We have 12 films with (10-10) faces and want the one whose electron affinity is 3.88 eV, give or take 0.05 eV. Each candidate is calculated separately with HSE06@PBE in GPAW 26.7.0. Before these calculations, the structures had been relaxed with a different method, r2SCAN.

For each candidate, the band gap is known from earlier work. The table lists them.

| candidate | crystal structure | film | band gap (eV) |
|---|---|---|---|
| SiGe(10-10) | P6_3mc | 6.8 Å, H-capped | 1.673 |
| GaP(10-10) | wurtzite | 6.6 Å | 2.209 |
| ZnS(10-10) | P6_3mc | 4.4 Å | 1.797 |
| Mg2SnS3(10-10) | P-3m1 | 16.4 Å | 1.465 |
| KBiS2(10-10) | R-3m | 7.2 Å | 1.054 |
| AlP(10-10) | wurtzite | 16.7 Å | 2.572 |
| KAgBr2(10-10) | P-3m1 | 3.7 Å | 3.593 |
| InP(10-10) | wurtzite | 10.8 Å | 1.630 |
| Mg3Se2S(10-10) | P-3m1 | 6.6 Å | 1.735 |
| LaYO3(10-10) | R32 | 3.5 Å | 4.581 |
| CdS(10-10) | NiAs type | 9.9 Å | 1.351 |
| Cd2SeS(10-10) | P6_3mc | 3.7 Å | 2.501 |

A rule of thumb from earlier work on films with (10-10) faces: where the band gap is larger, the electron affinity is mostly smaller. This guides the choice here.

Starting with CdS(10-10), the result is 4.92 eV.

To bring the value down, the next candidate needs a larger band gap. That is AlP(10-10), with 2.572 eV, which gives 3.54 eV.

Drawing a straight line through the last two points, the target sits near a band gap of 2.271 eV. The closest remaining crystal is GaP(10-10), at 2.209 eV, which gives 3.55 eV.

That is too low, so the next candidate should have a smaller band gap: ZnS(10-10), with 1.797 eV. It gives 3.87 eV.

So this crystal is the one, found after four runs.